Calculations with PBE, performed in VASP, are used to determine the strain along [010] under uniaxial stress at which Pt2Sn2SeS7 (Cm) attains a band gap of 0.66 eV, to within 0.01 eV. The set of settings at which calculations were possible is limited to -3, -2, -1 and 0 %.

The first calculation, at 0 %, gives 0.74 eV.
A value that is too high at an extreme setting leaves only one direction open. Accordingly, -1 % was examined next, and it gave 0.70 eV.
On a linear estimate from the last two points, the target should be reached at roughly -2.0 %. At -2 %, the nearest setting available, the calculation gives 0.66 eV.
The result is therefore within the tolerance, and the search concludes.